Which strain along [001] under uniaxial stress gives As (Cmce) a volume per atom of 21.892 Å³, allowing 0.030 Å³? The answer comes from calculations with PBE+D3(BJ), run in GPAW 26.7.0. Runs can only be done at -1.5, 0, +1.5 and +3 %. Nothing in between is available.

At 0 %, the first calculation yields 21.698 Å³. So far the result is too low. It is known that stretching a crystal usually gives it more volume. This points to +1.5 % as the next setting, and it gives 21.898 Å³. This meets the tolerance, which ends the search after two runs.